The goal here is to find, among 9 single layers, a crystal with an effective hole mass of 1.19 mₑ, within 0.10 mₑ. Each candidate is calculated separately with LDA in CP2K.

We start from the band gap of each candidate, which earlier calculations have already provided:

```
candidate	band gap (eV)
Mo2Te2SeS	1.181
Mo4Te4Se3S	1.297
MoO3	1.204
Sc2Te3	0.355
SiSn3Se4S4	0.572
SbI3	2.134
ZrS3	0.995
Cr2Br3Cl3	1.502
Cr2IBr3Cl2	1.317
```

Earlier results for single layers show that those with a larger band gap mostly have a larger effective hole mass. We use this to guide the choice of the next candidate.

For Sc2Te3, the first candidate, the calculated effective hole mass is 0.14 mₑ.

The value falls short of the target, so we go to a larger band gap. For SiSn3Se4S4 (band gap 0.572 eV), the result is 0.46 mₑ.

From a linear estimate, a band gap of about 1.067 eV should hit the target. Of the remaining crystals, ZrS3 is closest at 0.995 eV, and its result is 0.43 mₑ.

The result for ZrS3 moved away from the target, against the rule of thumb. So the band gap is not all that counts. The search goes on. Since the result is below the target, we look for a larger band gap. MoO3, at 1.204 eV, gives 1.14 mₑ.

This result meets the tolerance, so this crystal is the one we wanted.